## Screening crystals of space group Cc for a target band gap

The task is to identify which of 8 crystals of space group Cc has a band gap of 1.8 eV, within 0.1 eV. The band gap is calculated with r2SCAN+rVV10 in the unnamed code, one candidate at a time.

The volume per atom of each candidate is known from earlier calculations and is listed below.

```
candidate  volume per atom (Å³)
Ga3AsP2                    20.8
Ga2Te2S                    28.7
In3AsP2                    26.3
ZnSnAsP                    23.6
Si3Ge3N8                   11.3
Ga2InAsP2                  22.5
GaIn2AsP2                  24.3
Mg2CdS3                    23.3
```

Earlier results for crystals of space group Cc show that those with a larger volume per atom mostly have a smaller band gap. This guides the choice of candidates.

The first candidate is ZnSnAsP, with a calculated band gap of 0.8 eV. The value is below the target. A smaller volume per atom is therefore sought, and Ga2InAsP2 (22.5 Å³) is calculated next, giving 1.4 eV. A straight line through the last two results puts the target at a volume per atom of about 21.8 Å³. Of the remaining candidates, Ga3AsP2 comes closest, at 20.8 Å³, and gives 1.7 eV. It is thus the crystal that was sought, and the search ends here.